The question is which of 8 crystals of space group P-4m2 has a band gap of 1.89 eV, to within 0.04 eV. The band gap is calculated for one candidate at a time with GPAW 26.7.0 at the PBE+SOC level. The calculations start from structures that had been relaxed with PBEsol.

For each candidate, the mean atomic mass is available beforehand, as shown below.

| candidate | mean atomic mass (u) |
|---|---|
| Ga2PN | 46.11 |
| ScNbO4 | 33.64 |
| ZrSnC2 | 58.49 |
| HfSnS4 | 70.91 |
| SiSnC2 | 42.70 |
| TaSnC2 | 80.92 |
| NbSnC2 | 58.91 |
| GaAlAs2 | 61.64 |

Among crystals of space group P-4m2, a higher mean atomic mass has generally gone together with a smaller band gap in earlier results. The search makes use of this. Starting with SiSnC2, one obtains a band gap of 1.08 eV. Being too low, the result points towards a lower mean atomic mass. The choice falls on ScNbO4 (33.64 u), which gives 1.88 eV. The result agrees with the target of 1.89 eV to within the tolerance, so this crystal is the one required.